From a set of 15 crystals that contain potassium, a crystal with a formation energy of -2.1636 eV/atom, allowing a deviation of 0.1000 eV/atom, is to be found. Each candidate is calculated individually in SIESTA at the PBE level. The volume per atom of each candidate, known from earlier calculations, is listed below.

```
candidate           volume per atom (Å³)
K2S3 (Cmc2_1)                      27.73
K2PdO2 (Immm)                      17.85
K2Sn2O3 (R-3m)                     22.69
K2TaNbO6 (R3m)                     13.18
K2ZrAlBO6 (R3m)                    14.50
K2YTe2F (Cmmm)                     31.96
KLaIrO4 (I4mm)                     14.21
K2NbBiO6 (Fm-3m)                   14.45
K2ReCl2F4 (P4/mmm)                 21.62
K3Cr2AgO8 (P-3m1)                  16.50
K3NaCr2O8 (P-3m1)                  16.41
K5ICl4 (P4/mmm)                    34.49
KLi6Sc (R-3m)                      27.06
K4ZnSbAs (R3m)                     40.57
K3NaPb8 (P3m1)                     36.21
```

In earlier results for crystals that contain potassium, the formation energy is mostly higher when the volume per atom is larger. The selection of candidates is based on this.

1. The first candidate is K2Sn2O3, for which a formation energy of -1.4317 eV/atom is obtained.
2. This result is above the target, so a crystal with a smaller volume per atom is taken next: K2ZrAlBO6, whose volume per atom is 14.50 Å³. It gives -2.5949 eV/atom.
3. From the last two results, a linear estimate points to a volume per atom of roughly 17.54 Å³. Among those left, K2PdO2 is closest with 17.85 Å³. It returns -1.1189 eV/atom.
4. A linear estimate from the last two results places the target near a volume per atom of 15.48 Å³. The closest remaining candidate is K3NaCr2O8, at 16.41 Å³, which yields -2.1957 eV/atom.

The target is thereby met within the tolerance, and this crystal is taken as the one looked for.